# Which of the crystals of space group I-4 has the wanted band gap

Which of 15 crystals of space group I-4 has a band gap of 2.19 eV, within 0.10 eV? The band gap is calculated for one candidate at a time with TASK in VASP. Before these calculations, the structures were relaxed with r2SCAN.

The following table gives the known mean atomic mass of each candidate.

| candidate | mean atomic mass (u) |
|---|---|
| Hg2GeSnAs4 | 111.53 |
| NiCu2SnS4 | 54.09 |
| YV2InO8 | 36.13 |
| MgCdSi2P4 | 39.60 |
| Cd2SiGeAs4 | 78.15 |
| TiSnS4 | 49.14 |
| ZrSnS4 | 56.36 |
| MoSnS4 | 57.15 |
| AlPS4 | 31.03 |
| Cu2ZnSnS4 | 54.93 |
| AlPSe4 | 62.31 |
| TlCu2BSe4 | 82.27 |
| MgCdPb2P4 | 84.38 |
| MgCdPb2Sb4 | 129.77 |
| HfSnS4 | 70.91 |

Among crystals of space group I-4, a higher mean atomic mass has in earlier results mostly gone together with a smaller band gap. The search draws on this tendency.

The first candidate is MgCdPb2P4. Its band gap comes out as 0.73 eV. Too low a result points to a crystal with a lower mean atomic mass. The choice is TiSnS4, with 49.14 u. It yields 1.62 eV. Since the value is too low, the next candidate should have a lower mean atomic mass. For YV2InO8 (36.13 u), the result is 2.89 eV. The last two results define a straight line. It reaches the target at a mean atomic mass of roughly 43.30 u, so MgCdSi2P4, at 39.60 u, is next. Its value is 2.24 eV. This meets the target of 2.19 eV within the tolerance. The crystal sought has been found after four runs.